**Finding the biaxial strain in the (010) plane at which In2TeSe (Fmmm) reaches a target mean nearest-neighbour distance**

At what biaxial strain in the (010) plane is the mean nearest-neighbour distance of In2TeSe (Fmmm) 2.861 Å, to within 0.001 Å? We find out with SCAN+rVV10 calculations in VASP 6.6.1. Runs are possible only at -2.25, -1.5, -0.75 and 0 %.

We start at 0 % and get 2.889 Å. The current result is too high. It is known that stretching a crystal usually moves its atoms apart. This points to -0.75 %, which gives 2.880 Å. By a straight line through the two latest runs, the target falls at about -2.33 %. The closest setting, -2.25 %, yields 2.861 Å. That is within the tolerance. The search ends after three runs.